For CoSi2 (fluorite), the question was which biaxial strain in the (110) plane would bring the Drude plasma energy to 6.43 eV, within 0.01 eV. Runs with r2SCAN in the unnamed plane-wave code were made to settle it. Calculations were limited to the settings 0, +1, +2 and +3 %.

Starting at 0 %, we found 6.55 eV.
With the first run at the end of the available range and its result too high, every remaining candidate lay on one side. We took +2 % next and obtained 6.43 eV.
This was within the tolerance of the target, and the search ended after two runs.